Which of the crystals of three elements has the wanted mean nearest-neighbour distance

Which of 15 crystals of three elements has a mean nearest-neighbour distance of 2.56 Å, within 0.03 Å? I calculated the mean nearest-neighbour distance for one candidate at a time, using PBEsol+D3(BJ)-ATM in the unnamed code. Each candidate's mean atomic mass is known beforehand and listed here.

```
candidate,structure,mean atomic mass (u)
Zn3HgTe4,P-43m,113.39
NaMgAs,P4/nmm,40.74
CaMg2Sb2,P-3m1,66.44
ReMo3S8,P-6m2,60.88
Hf4Se3S5,Cm,92.60
Al2AsP,P3m1,39.96
BaTiO3,Amm2,46.64
InAgSe2,I-42d,95.16
GaInSe2,P-6m2,85.62
WSeS,R3m,98.29
TiReS4,P-6m2,60.39
YAlO3,I4/mcm,32.78
GaInS2,P-6m2,62.17
Ga4SbP3,P-43m,61.70
ZrGeO4,I-4m2,37.98
```

In earlier results for crystals of three elements, the mean nearest-neighbour distance was mostly larger where the mean atomic mass was higher. I took this as the guide for the search.

1. I started with ReMo3S8. Its mean nearest-neighbour distance comes out as 2.38 Å.
2. The value is too low, so a higher mean atomic mass is needed. GaInSe2, at 85.62 u, gives 2.52 Å.
3. The last two results give a linear estimate of about 92.69 u for the mean atomic mass. Among the remaining candidates, Hf4Se3S5 is nearest at 92.60 u. It gives 2.54 Å.

This crystal is the one being sought, so the search ends after three runs.